Goal: one of 11 crystals of space group P-43m that contain carbon with a Debye temperature of 762.80 K, within 40.00 K. Candidates are calculated singly with GFN1-xTB in tblite.

Below, each candidate is listed with its mean atomic mass, which I already have.

| candidate | mean atomic mass (u) |
|---|---|
| Si3SnC4 | 31.38 |
| Ge7C | 65.05 |
| Ti4GeC3 | 37.52 |
| SiC7 | 14.02 |
| SiGe3C4 | 36.75 |
| Ge3C5 | 34.74 |
| GeC7 | 19.59 |
| Ge5C3 | 49.90 |
| Si3C5 | 18.04 |
| Si3GeC4 | 25.62 |
| Si4Ge3C | 42.78 |

Earlier results for crystals of space group P-43m that contain carbon show that those with a higher mean atomic mass mostly have a smaller value of Debye temperature. I use this to choose the next candidate.

The first candidate is GeC7, with a Debye temperature of 1340.43 K. The result is above the target. Next is Si4Ge3C, with a higher mean atomic mass of 42.78 u, which gives 440.39 K. Drawing a straight line through the last two points, I expect the target near a mean atomic mass of 34.47 u. I take Ge3C5, at 34.74 u the nearest one left, and get 764.84 K. This is the crystal I was looking for, so the search ends here.